Target: a volume per atom of 22.070 Å³ for SnS2 (CdI2 type), within 0.030 Å³, to be reached by adjusting the biaxial strain in the (0001) plane. Runs use PBE+D3(BJ) in VASP. We can run at -2.4, -1.6, -0.8 and 0 %, nothing in between.

Starting at -0.8 %: 22.310 Å³. Current result too high, and stretching a crystal usually gives it more volume, so the search moves to -2.4 %. Result: 21.880 Å³. Drawing a straight line through the last two results puts the target near -1.69 %. Next run at -1.6 %, the nearest available, gives 22.090 Å³. The search ends with this run, as the result lies within the tolerance.